The task is to find the strain along [1-100] under uniaxial stress at which Li2NbPS6 (R3) has a minimum direct gap of 0.961 eV, to within 0.005 eV. The calculations use PBE+D3(BJ) in VASP. Our choice is restricted to -1, 0, +1 and +2 %, because these are the only settings at which a run can be done.

We begin with 0 %, which gives 0.902 eV. Too low. With only one point we do not yet know which way to move, so we run at +1 % and get 0.930 eV.

Fitting a straight line through the last two results gives about +2.1 %. The next run is at +2 %, as close as we can get, and it gives 0.962 eV. This matches the target of 0.961 eV within the tolerance, so the search stops after three runs.